At which biaxial strain in the (001) plane does the band gap of Si3GeO8 (Immm) reach 3.23 eV, within 0.02 eV? Calculations with RPBE+D3 in VASP answer this. Values are available at 0, +0.75, +1.5 and +2.25 %. Other settings have no entries.

At 0 %, the first run gives 3.54 eV.

The first result, from an end setting, was too high. Settings on one side are all that is left. We try +1.5 % next. The result is 3.22 eV.

This is close enough to 3.23 eV. The search is complete.